## Searching crystals of space group Cmmm for a target density

Which of 14 crystals of space group Cmmm reaches a density of 6.186 g/cm³, within 0.300 g/cm³? We answer by computing candidates in turn with MACE-MPA-0 in MACE.

The table below lists the known mean atomic mass of each candidate.

```
candidate     mean atomic mass (u)
Co3PdSi8                     42.32
ZrSnO4                       45.66
BiAsO4                       57.98
Hf2TiNbO8                    52.15
ZrTi2Pb3O9                   63.50
Ba2SrZrTi2O9                 46.22
NbW3Si8                      72.43
CoCu                         61.24
CdPt3O6                      79.36
Ga3Ru5                       89.31
FeCoPt2                     126.23
Mn2AlB2                      31.70
TaMo                        138.45
RuPbO4                       62.04
```

Earlier results for crystals of space group Cmmm show that a higher mean atomic mass mostly goes with a higher density. This trend guides the choice of candidates.

We compute ZrTi2Pb3O9 first and obtain 7.854 g/cm³. Since the value is above the target, we try Ba2SrZrTi2O9, with a lower mean atomic mass of 46.22 u. This gives 5.636 g/cm³. By a linear estimate, the target corresponds to a mean atomic mass of about 50.50 u. Hf2TiNbO8, at 52.15 u, is the nearest remaining choice. It yields 7.101 g/cm³. The search ends without a match. The results so far and the search rule place the wanted crystal at a mean atomic mass between 46.22 u and 52.15 u. No untried candidate has a mean atomic mass in that range. The closest result was that of Ba2SrZrTi2O9, at 5.636 g/cm³.